Finding the pressure at which CuAgCl2 (R3m) reaches a given maximum zone-centre phonon frequency without LO shift

The target is a maximum zone-centre phonon frequency without LO shift of 264.0 cm⁻¹ for CuAgCl2 (R3m), within 4.0 cm⁻¹, and the setting to find is the pressure. The runs used PBE in Quantum ESPRESSO 7.5. The available settings for runs are 0, 1.5, 3 and 6 GPa, and no others.

Starting at 3 GPa gives 276.9 cm⁻¹.

The value lies above the target. To learn which way to go, a second run was made at 0 GPa, giving 238.8 cm⁻¹.

A linear estimate through the last two runs gives about 2.0 GPa. 1.5 GPa is the nearest setting there, with 256.6 cm⁻¹.

There is no setting that meets 264.0 cm⁻¹ within the tolerance. The results for the neighbouring settings 1.5 GPa and 3 GPa lie on either side of it, and neither is close enough. 1.5 GPa is the closer one, at 256.6 cm⁻¹. Joining the two results with a straight line gives about 2.0 GPa for the target.